**Screening crystals of three elements by minimum direct gap**

The question is which of 13 crystals of three elements has a minimum direct gap of 4.12 eV, to within 0.10 eV. We answer it with LDA calculations in Quantum ESPRESSO, one candidate at a time.

The table collects the mean atomic mass of the candidates, which we know before starting.

```json
[
  {"candidate": "In3AsP2", "structure": "I-4m2", "mean atomic mass (u)": 80.22},
  {"candidate": "CdZnS2", "structure": "P-4m2", "mean atomic mass (u)": 60.48},
  {"candidate": "InBN2", "structure": "P-4m2", "mean atomic mass (u)": 38.41},
  {"candidate": "MgCdS2", "structure": "P3m1", "mean atomic mass (u)": 50.21},
  {"candidate": "MgHF", "structure": "half-Heusler", "mean atomic mass (u)": 14.77},
  {"candidate": "Ga2AsP", "structure": "Pm", "mean atomic mass (u)": 61.34},
  {"candidate": "Al3As2P", "structure": "Imm2", "mean atomic mass (u)": 43.63},
  {"candidate": "MoSeS", "structure": "R3m", "mean atomic mass (u)": 68.99},
  {"candidate": "Si2GeN4", "structure": "P2_1/m", "mean atomic mass (u)": 26.40},
  {"candidate": "SiGeO4", "structure": "C2", "mean atomic mass (u)": 27.45},
  {"candidate": "Al3InAs4", "structure": "R3m", "mean atomic mass (u)": 61.93},
  {"candidate": "LaTaO4", "structure": "Cmc2_1", "mean atomic mass (u)": 63.98},
  {"candidate": "In2SeS", "structure": "P-6m2", "mean atomic mass (u)": 85.17}
]
```

We rely on earlier results for crystals of three elements, in which a higher mean atomic mass mostly accompanies a smaller minimum direct gap, to select among the candidates.

We start with Ga2AsP, whose minimum direct gap comes out at 1.03 eV. This is too low, so we turn to a crystal with a lower mean atomic mass: Si2GeN4, with 26.40 u, gives 3.96 eV. Since the result is too low, the next candidate has a lower mean atomic mass. For MgHF (14.77 u), we obtain 4.09 eV. This crystal is the one sought, and the search ends.